This search targets a mean nearest-neighbour distance of 1.959 Å (within 0.001 Å) for ReB2 (P6_3/mmc) by varying the strain along [0001] under uniaxial stress. All runs use PET-OMAD-S in UPET 0.3.1. Calculations were feasible at -1, -0.5, 0, +0.5 and +1 % and at no other setting.

A first calculation at −1 % results in 1.950 Å. At this point my result was too low. It is known that stretching a crystal usually moves its atoms apart, so the next setting I chose was −0.5 %, and it yielded 1.952 Å. A linear estimate from the last two points gives about +1.25 %. I therefore run at +1 %, the nearest available setting, and get 1.960 Å. The result agrees with 1.959 Å within the tolerance, which concluded the search. In total I made three runs.